# Search among crystals that contain tin for a crystal with the wanted maximum atomic spin moment

Runs with PBE+U in VASP 6.6.1 are made on 9 crystals that contain tin, one candidate at a time, to find one with a maximum atomic spin moment of 3.9 μB to within 0.2 μB.

The volume per atom of each candidate is known from earlier calculations:

| candidate | structure | volume per atom (Å³) |
|---|---|---|
| Eu4PdSn | F-43m | 33.7 |
| Mn3SnO8 | P6_3mc | 11.5 |
| Ba2CrSn2O8 | P4bm | 18.5 |
| EuCo9Sn2 | I4_1/amd | 14.4 |
| VMn3Sn2O8 | C2/m | 13.1 |
| Li2Mn3SnO8 | Cc | 10.8 |
| LiCoSnO4 | Imma | 11.0 |
| RbMnSn3O8 | Cm | 13.9 |
| NiAgSnO4 | Imma | 12.9 |

For crystals that contain tin, earlier data show a larger maximum atomic spin moment mostly accompanying a larger volume per atom. That trend informs which candidate comes next.

A first run on Mn3SnO8 returns a maximum atomic spin moment of 3.2 μB. As the result is below the target, the next candidate should have a larger volume per atom. RbMnSn3O8, at 13.9 Å³, comes out at 3.9 μB. This crystal meets the target of 3.9 μB, so no further candidates need checking.